### On the dependence of the minimum direct gap of AlB5P3N3 (Cm) on biaxial strain in the (001) plane

At which biaxial strain in the (001) plane does the minimum direct gap of AlB5P3N3 (Cm) reach 0.964 eV, within 0.030 eV? Calculations with LDA in CP2K are used to answer this. Geometries were taken from an earlier relaxation with PBE+D3(BJ). Calculations are available at -2.4, -1.6, -0.8 and 0 % and at no other settings.

The first run, at -2.4 %, gives 0.634 eV. The first run was placed at one end of the range of settings, and its result came out too low. Only settings on one side are left to try, so the search moves to -1.6 %, which gives 0.810 eV. According to a straight line through the two most recent results, the target lies at about -0.90 %. Since the nearest setting available is -0.8 %, the next run is made there and gives 0.981 eV. Since this falls within the tolerance, the search is complete.